Search among crystals that contain oxygen for a target band gap

Among 13 crystals that contain oxygen, one with a band gap of 5.7 eV, within 0.2 eV, was sought. Each candidate was calculated in turn with G0W0@PBE in VASP. Before these calculations, all structures were relaxed with PBE. Each candidate's mean atomic mass was known beforehand, as listed here.

```
candidate                  mean atomic mass (u)
SiGeO4 (P6_3)                                27
TiGeO3 (Amm2)                                34
HfSnO4 (R-3m)                                60
MgGeO3 (R-3)                                 29
LiTaO3 (cubic perovskite)                    47
BeO (rock salt)                              13
MgZn2CdO4 (Pm)                               41
Li2PbTeO6 (R3)                               44
K2TaNbO6 (P4/mmm)                            45
NaTi2BiO6 (C2/m)                             42
Ba2ScNbO6 (Fm-3m)                            51
SrCaSnPbO6 (Cm)                              55
InCuO2 (R-3m)                                53
```

For crystals that contain oxygen, earlier results indicated that the band gap is mostly smaller where the mean atomic mass is higher. This was used to pick candidates.

First, Li2PbTeO6 was calculated, giving 1.9 eV. Since the value was too low, MgGeO3 was calculated next, as its mean atomic mass of 29 u was lower. The result was 5.8 eV. The search ended here, since this crystal was the one being looked for.